We search 11 crystals of space group P4mm for one with a maximum zone-centre phonon frequency without LO shift of 239.03 cm⁻¹, within 20.00 cm⁻¹. Each candidate is calculated separately with SevenNet-0 in SevenNet 0.13.0. Each candidate's mean atomic mass is given here:

| candidate | mean atomic mass (u) |
|---|---|
| BaSrZrNbO6 | 50.5 |
| Al2CuPtRu2 | 85.8 |
| ScTaMnCo | 84.9 |
| Co3Ni3Ru2 | 69.4 |
| NiPdSiGe | 66.5 |
| Mn2Ni3Pt3 | 108.9 |
| SrZr2PbO6 | 57.3 |
| SrCaCu2Bi4 | 136.3 |
| SrCaZrSnO6 | 43.4 |
| ZrHfTi2N4 | 52.7 |
| HfV3CN3 | 48.2 |

We use a trend from earlier results for crystals of space group P4mm: where the mean atomic mass is higher, the maximum zone-centre phonon frequency without LO shift is mostly lower.

For BaSrZrNbO6, the first candidate, the maximum zone-centre phonon frequency without LO shift is 640.70 cm⁻¹. Above target. Mn2Ni3Pt3 has a higher mean atomic mass, 108.9 u, and gives 244.82 cm⁻¹. That matches 239.03 cm⁻¹. The search ends after two runs.